Which of 13 crystals that contain sulfur has a maximum zone-centre phonon frequency without LO shift of 323.1 cm⁻¹, within 10.0 cm⁻¹? We calculated the maximum zone-centre phonon frequency without LO shift for one candidate at a time with CHGNet 0.3.0+D3(BJ) in the chgnet package.

The volume per atom of each candidate is already known from earlier calculations:

| candidate | volume per atom (Å³) |
|---|---|
| HC5SIO (P2_1/c) | 15.343 |
| AgBiS2 (R-3m) | 21.328 |
| Al4Te2SeS (P3m1) | 25.304 |
| HfS2 (CdI2 type) | 21.847 |
| CdZnS2 (P3m1) | 22.146 |
| TiS3 (P2_1/m) | 17.713 |
| InS (P-6m2) | 26.128 |
| CdHgS2 (P-4m2) | 25.623 |
| ZnS (wurtzite) | 19.545 |
| MoSeS (P-6m2) | 18.500 |
| Mg2SeS (P3m1) | 23.953 |
| Cd2SeS (P3m1) | 26.947 |
| W3MoS8 (P-6m2) | 17.692 |

Going by earlier results for crystals that contain sulfur, candidates with a larger volume per atom should mostly have a lower maximum zone-centre phonon frequency without LO shift, so the choice is made on that basis.

The first candidate is Al4Te2SeS, with a maximum zone-centre phonon frequency without LO shift of 419.5 cm⁻¹. The value is too high, so the next candidate, CdHgS2, has a larger volume per atom (25.623 Å³). It yields 319.1 cm⁻¹. That identifies the crystal sought, and no further candidates are needed.